Which of 14 films with (11-20) faces has an ionisation energy of 4.616 eV, within 0.100 eV? I calculate the ionisation energy with PBE in GPAW 26.7.0, one candidate at a time. Before these calculations, I relaxed the crystal structures with PBEsol.

For each candidate, the band gap from earlier calculations is:

```
candidate         crystal structure                    film  band gap (eV)
RbTiPBr2(11-20)               P-6m2                   4.2 Å          0.578
LiNbO3(11-20)                   R-3                  10.4 Å          3.738
Ca2IN(11-20)                   R-3m                   7.5 Å          1.354
Si(11-20)                  P6_3/mmc         3.8 Å, H-capped          3.072
Mg2AsCl(11-20)                  R3m                  10.9 Å          0.795
Al3Sb2As(11-20)                P3m1                   8.5 Å          0.812
LiZnSnAs2(11-20)                  –  8 Å, Zn at the surface          0.219
Al2SbP(11-20)                   R3m                  10.3 Å          0.405
InAlSb2(11-20)                  R3m                   4.5 Å          1.311
LiTaO3(11-20)                   R3c                  10.3 Å          3.484
LiCrPBr(11-20)                 P3m1                   7.0 Å          0.236
Zn2TeS(11-20)                  P3m1                   6.1 Å          2.233
B2SbAs(11-20)                   R3m                   8.9 Å          0.260
Si3SnC4(11-20)                 P3m1                   6.4 Å          0.833
```

The choice follows what earlier results show for films with (11-20) faces, namely that the ionisation energy tends to rise with the band gap.

The search begins with InAlSb2(11-20). Its ionisation energy is 4.777 eV.

The result is above the target. Next is Si3SnC4(11-20), with a smaller band gap of 0.833 eV, which gives 5.061 eV.

With Si3SnC4(11-20) the result went the wrong way, which shows that the band gap is not the only factor. I carry on. To bring the value down, B2SbAs(11-20) is taken next, with a smaller band gap of 0.260 eV. It gives 4.864 eV.

Too high, so I move to a smaller band gap and pick LiZnSnAs2(11-20) (0.219 eV). The result is 4.537 eV.

This crystal meets the target, and I end the search.